We search 9 crystals that contain germanium for a minimum direct gap of 1.38 eV, within 0.05 eV, calculating one candidate after another with MGGAC in VASP. The atoms sit where a prior HSE06 relaxation put them. Listed below is the known mean atomic mass for each of the candidates.

| candidate | mean atomic mass (u) |
|---|---|
| Cd4SiGeO8 (P2/m) | 48.45 |
| ZnAg2GeSe2S2 (Fmm2) | 71.98 |
| ZnGeSe3 (R-3) | 74.98 |
| GeS2 (I-42d) | 45.58 |
| Ag2HgGeSe2S2 (Fmm2) | 88.88 |
| MgAg2GeSe2S2 (Fmm2) | 66.84 |
| CdGeP2 (I-42d) | 61.75 |
| Ge2Bi2Te5 (Cm) | 133.47 |
| Ge2Bi2S5 (Cm) | 80.39 |

Earlier results for crystals that contain germanium show that those with a higher mean atomic mass mostly have a smaller minimum direct gap. We use this to choose the next candidate. The first calculation, for ZnAg2GeSe2S2, gives a minimum direct gap of 1.04 eV. Since that is too low, we choose CdGeP2, with a lower mean atomic mass of 61.75 u, and obtain 1.99 eV. From the last two results, a straight line gives a mean atomic mass of about 68.32 u. Closest among the rest is MgAg2GeSe2S2 at 66.84 u, which gives 1.41 eV. This is the crystal we were after, found after three runs.